The question is which biaxial strain in the (0001) plane brings the band gap of GePbB2O6 (R-3) to 5.16 eV, within 0.01 eV. Each run uses mBJ in VASP. The structures used here were relaxed with PBE in advance. Only the settings -1.5, -1, -0.5 and 0 % are available for runs.

The first run, at 0 %, gives 5.13 eV. The first run used the extreme setting and gave a value that is too low, so only settings on one side remain. The next is -1 %, which gives 5.23 eV. The last two runs, joined by a straight line, point to about -0.30 %. -0.5 % is the closest available and gives 5.18 eV. The target of 5.16 eV lies between the results for -0.5 % and 0 %, the two neighbouring settings, and is matched by neither within tolerance, so no setting is found. -0.5 % is closest, with 5.18 eV. A linear estimate between them gives about -0.30 %.